# Searching crystals that contain sodium for a wanted effective electron mass

Our candidates are 14 crystals that contain sodium. The goal is an effective electron mass of 0.75 mₑ, within 0.02 mₑ. Each calculation uses SCAN in VASP and covers one crystal. Before these calculations, the structures had been relaxed with r2SCAN.

Here is the band gap of each candidate, as found in earlier calculations.

\begin{tabular}{lr}
\hline
candidate & band gap (eV) \\
\hline
Na2SnAs2 (Ibam) & 1.0 \\
NaLaSn2O6 (P4/mmm) & 2.3 \\
NaAgH2S2 (Pm) & 2.0 \\
NaHSO4 (P2\_1/c) & 6.4 \\
NaAuH2S2 (Pm) & 1.3 \\
RbNaSe (half-Heusler) & 2.2 \\
NaHSeO4 (P2\_1/c) & 4.2 \\
NaAuBr2 (R-3m) & 1.2 \\
NaLiTaNbO6 (R3) & 3.7 \\
NaLi2Lu3Rh3Sb3 (Imm2) & 0.3 \\
NaLiH2S2 (Pm) & 3.8 \\
NaTeHO4 (P2\_1/c) & 2.9 \\
NaCuH2S2 (Pm) & 1.9 \\
Na2TaNbO6 (R3) & 3.2 \\
\hline
\end{tabular}

Earlier results give us a rule of thumb for crystals that contain sodium. When the band gap is larger, the effective electron mass is mostly larger too. This guides which candidate we try.

We start with NaLiTaNbO6. The result is 1.31 mₑ. The result is too high. We move to a smaller band gap and take NaLi2Lu3Rh3Sb3 (0.3 eV). It gives 0.22 mₑ. Using a straight line through the last two results, we aim for a band gap near 2.0 eV. The best match left is NaAgH2S2, at 2.0 eV. It gives 0.30 mₑ. This is too low, so we go to a crystal with a larger band gap. That is NaTeHO4, with 2.9 eV. Its result is 0.55 mₑ. That is too low. So next we pick a crystal with a larger band gap: Na2TaNbO6, at 3.2 eV. It gives 0.75 mₑ. This is the crystal we were looking for.